### Finding the biaxial strain in the (10-10) plane that gives Ti6VSiC4 (P-6m2) a wanted volume per atom

Here we search for the biaxial strain in the (10-10) plane that gives Ti6VSiC4 (P-6m2) a volume per atom of 12.25 Å³, within 0.02 Å³, using SevenNet-l3i5 in SevenNet 0.13.0. Keep in mind that runs can be done at 0, +1, +2 and +3 % and nowhere in between.

The first run, at +3 %, gives 12.74 Å³.

The value is too high. Since stretching a crystal usually gives it more volume, the next setting to try is +1 %, which gives 12.42 Å³.

A straight line through the last two runs reaches the target at about −0.1 %. The nearest available setting is 0 %, which gives 12.26 Å³.

This is within the tolerance, so the search stops here.